# Matching a target surface energy within films that contain gallium

We search among 13 films that contain gallium for a crystal with a surface energy of 1.2 J/m², within 0.1 J/m². We calculate the surface energy for one candidate at a time with PBE in VASP. The table below gives the mean nearest-neighbour distance of every candidate from earlier calculations.

```json
[
  {"candidate": "AlGa2N3(010)", "crystal structure": "Imm2", "film": "4.8 Å", "mean nearest-neighbour distance (Å)": 1.8706},
  {"candidate": "AlGaAsN(11-20)", "crystal structure": "R3m", "film": "3.5 Å", "mean nearest-neighbour distance (Å)": 1.9831},
  {"candidate": "GaInN2(010)", "crystal structure": "Pmc2_1", "film": "5.9 Å", "mean nearest-neighbour distance (Å)": 1.9762},
  {"candidate": "InGaZnO4(11-20)", "crystal structure": "R3m", "film": "8.4 Å", "mean nearest-neighbour distance (Å)": 1.9706},
  {"candidate": "AlGaInAs3(11-20)", "crystal structure": "P3m1", "film": "8.3 Å", "mean nearest-neighbour distance (Å)": 2.4992},
  {"candidate": "Al4GaN5(100)", "crystal structure": "C2/m", "film": "16.8 Å", "mean nearest-neighbour distance (Å)": 1.9656},
  {"candidate": "AlGa3AsP3(010)", "crystal structure": "Cm", "film": "3.9 Å", "mean nearest-neighbour distance (Å)": 2.3249},
  {"candidate": "GaP(110)", "crystal structure": "zinc blende", "film": "13.6 Å", "mean nearest-neighbour distance (Å)": 2.3659},
  {"candidate": "ScGaO3(001)", "crystal structure": "C2/m", "film": "11.7 Å", "mean nearest-neighbour distance (Å)": 1.8926},
  {"candidate": "GaBP2(100)", "crystal structure": "P-4m2", "film": "5.3 Å", "mean nearest-neighbour distance (Å)": 2.1258},
  {"candidate": "Al2GaAs2P(010)", "crystal structure": "Imm2", "film": "12.0 Å", "mean nearest-neighbour distance (Å)": 2.4091},
  {"candidate": "Ga3BiAs2(100)", "crystal structure": "I-4m2", "film": "4.2 Å", "mean nearest-neighbour distance (Å)": 2.4878},
  {"candidate": "AlGaPN(11-20)", "crystal structure": "R3m", "film": "7.1 Å", "mean nearest-neighbour distance (Å)": 1.9903}
]
```

The choice of candidates follows a trend seen in earlier results for films that contain gallium. In these, a larger mean nearest-neighbour distance usually comes with a lower surface energy.

For AlGa2N3(010), the first candidate, the calculation gives 1.8 J/m². This is too high, so we turn to a crystal with a larger mean nearest-neighbour distance: AlGaAsN(11-20), with a mean nearest-neighbour distance of 1.9831 Å, gives 0.1 J/m². From a straight line through the two most recent results, the target corresponds to a mean nearest-neighbour distance of about 1.9103 Å. The closest remaining crystal is ScGaO3(001) (1.8926 Å), with a result of 1.4 J/m². A straight line through the last two results puts the target at a mean nearest-neighbour distance of about 1.9065 Å. Of the remaining candidates, Al4GaN5(100) comes closest (1.9656 Å) and gives 3.8 J/m². Against expectation, the result for Al4GaN5(100) is further from the target, so the mean nearest-neighbour distance gives only partial guidance. We keep searching. A larger mean nearest-neighbour distance should lower the result, so we calculate GaInN2(010), with 1.9762 Å, and find 1.3 J/m². The search ends with GaInN2(010), whose value of 1.3 J/m² matches 1.2 J/m² within the tolerance.